# Search over share of Si replaced by Ge for a given mean nearest-neighbour distance of MnSi (P2_13)

At which share of Si replaced by Ge does the mean nearest-neighbour distance of MnSi (P2_13) come to 2.3228 Å, within 0.0060 Å? Calculations with PBEsol in the unnamed code are used to answer this. The available settings are limited to 0, 25, 50, 75 and 100 %.

Starting at 50 %, the result is 2.3045 Å. Since the result is too low and the direction of change is unknown from one point, a run at 100 % is added. It yields 2.3846 Å. Runs at 50 % and 100 % lie on either side of the target, so 75 % is tried in between, giving 2.3270 Å. This is within the tolerance, and the search ends here.